Search for the pressure that yields a specified density in SrTiAl2O6 (R32)

The aim is to identify the pressure for which the density of SrTiAl2O6 (R32) equals 4.804 g/cm³ to within 0.010 g/cm³. This is addressed by calculations with VASP at the r2SCAN level. The settings accessible to the calculations are restricted to 0, 2.5, 5 and 7.5 GPa.

A first run at 0 GPa gives 4.707 g/cm³. It is known that pressure raises the density. With the value so far too low, 2.5 GPa was therefore calculated next, giving 4.774 g/cm³.

The target has not yet been reached in the direction taken, and the search is continued at 5 GPa, where 4.837 g/cm³ is obtained. Between the neighbouring settings 2.5 GPa and 5 GPa, the calculated values enclose the target of 4.804 g/cm³, yet neither is close enough to it. Of the two, 2.5 GPa is closer, giving 4.774 g/cm³. The target is estimated by linear interpolation to be reached near 3.7 GPa.

In the following table, every run described above is reported in the order of execution.

| pressure (GPa) | density (g/cm³) |
|---|---|
| 0 | 4.707 |
| 2.5 | 4.774 |
| 5 | 4.837 |